This search determines the share of Cd replaced by Zn that brings the formation energy of Cd5HgS6 (Pm) to −0.63 eV/atom, within 0.01 eV/atom. Calculations use PBEsol and are performed in VASP. Runs are available only at the following settings: 0, 20, 60, 80 and 100 %.

Starting at 80 %, the result is −0.66 eV/atom.

This is below the target. One run does not show in which direction to move, so a second run is made at 60 %. It gives −0.63 eV/atom.

This value lies within the tolerance around the target of −0.63 eV/atom, so the search stops here.